We want the biaxial strain in the (0001) plane at which the mean nearest-neighbour distance of Zn2SeS (P3m1) comes to 2.407 Å, give or take 0.001 Å, and we are finding it with PET-OMat-S in UPET. We can carry out the calculations at -1.6, -0.8, 0, +0.8 and +1.6 %, and at no other settings.

We started at 0 % and got 2.401 Å. So far the result is too low. Since stretching a crystal usually moves its atoms apart, we moved to +1.6 % next, and that gave 2.413 Å. A linear estimate from the last two runs points to about +0.80 %. The nearest available setting is +0.8 %, and it gives 2.407 Å. This meets the target of 2.407 Å within the tolerance, and the search is finished.

All runs from this round are collected below, oldest first.

| strain (%) | mean nearest-neighbour distance (Å) |
|---|---|
| 0 | 2.401 |
| 1.6 | 2.413 |
| 0.8 | 2.407 |